**Screening films that contain zinc by surface energy**

Here 12 films that contain zinc are searched for a surface energy of 0.38 J/m², within 0.05 J/m², with one candidate at a time calculated by MACE-MPA-0+D3(BJ) in MACE. Values of the mean nearest-neighbour distance for all candidates are available from earlier calculations and appear below.

\begin{tabular}{lrrr}
\hline
candidate & crystal structure & film & mean nearest-neighbour distance (Å) \\
\hline
ZnCd3O4(010) & C2/m & 4.9 Å & 2.061 \\
ZnTe(110) & zinc blende & 17.5 Å & 2.626 \\
ZnHg2SeS2(11-20) & P3m1 & 4.2 Å & 2.419 \\
ZnSn2O5(001) & Cmcm & 5.1 Å & 1.988 \\
MgZnSe2(11-20) & P3m1 & 4.1 Å & 2.422 \\
Mg3Zn2O5(110) & I4/mmm & 4.2 Å & 2.119 \\
ZnHg4Te5(100) & I-4m2 & 9.3 Å & 2.744 \\
ZnGeN2(11-20) & R3m & 8.0 Å & 1.862 \\
Mg2ZnCd2S5(100) & Imm2 & 6.0 Å & 2.406 \\
ZnCdTe2(010) & Cm & 8.8 Å & 2.671 \\
ZnAl4As4Se(11-20) & R3m & 8.0 Å & 2.422 \\
ZnSe2(110) & Pa-3 & 8.8 Å & 2.445 \\
\hline
\end{tabular}

For films that contain zinc, earlier results indicate that the surface energy is mostly lower where the mean nearest-neighbour distance is larger. The search uses this as a guide. The search starts with ZnHg4Te5(100), which gives 0.28 J/m². That is too low, so a crystal with a smaller mean nearest-neighbour distance comes next: ZnTe(110), whose mean nearest-neighbour distance is 2.626 Å. It gives 0.41 J/m². The crystal thus meets the target within the tolerance, and the search ended.